**Finding the biaxial strain in the (0001) plane that gives W4Se3S5 (P3m1) a chosen effective electron mass**

For W4Se3S5 (P3m1), we look for the biaxial strain in the (0001) plane that gives an effective electron mass of 0.44 mₑ, accepting a deviation of 0.01 mₑ. The runs are done with CP2K 2026.2 at the PBE level. Structural relaxation was done beforehand, with PBE+D3(BJ). In this protocol, the allowed settings are fixed to -3, -2, -1 and 0 %. Intermediate settings cannot be run.

At 0 %, the first calculation gives 0.54 mₑ. Because the opening run was made at an extreme setting and already gave a value that is too high, the search can only move in one direction. We continue with −2 %, which yields 0.47 mₑ. A straight line through the two latest points gives about −2.9 %. We run the nearest available setting, −3 %, and get 0.44 mₑ. The result is within the tolerance, which completes the search. In total we made three runs.